### Adjusting biaxial strain in the (001) plane to reach a target minimum direct gap in BaSrZr2O6 (P4/mmm)

For BaSrZr2O6 (P4/mmm), we look for the biaxial strain in the (001) plane that gives a minimum direct gap of 3.081 eV within 0.009 eV. The minimum direct gap is calculated with PBEsol, using VASP 6.6.1. Only the following settings can be used in a run: 0, +1.2, +2.4 and +3.6 %.

Run 1 is at 0 % and gives 3.263 eV.

The result of the first run, made at the edge of the range of settings, was above the target. This leaves settings on one side only. Of these, +2.4 % is run next, with the result 3.141 eV.

The linear estimate from the last two runs is about +3.6 %. At +3.6 %, the nearest available setting, the result is 3.081 eV.

The target is reached at +3.6 %, where the result is 3.081 eV. This required three runs.

The table below lists all runs described above, in the order in which they were made.

```
strain (%)	minimum direct gap (eV)
0	3.263
2.4	3.141
3.6	3.081
```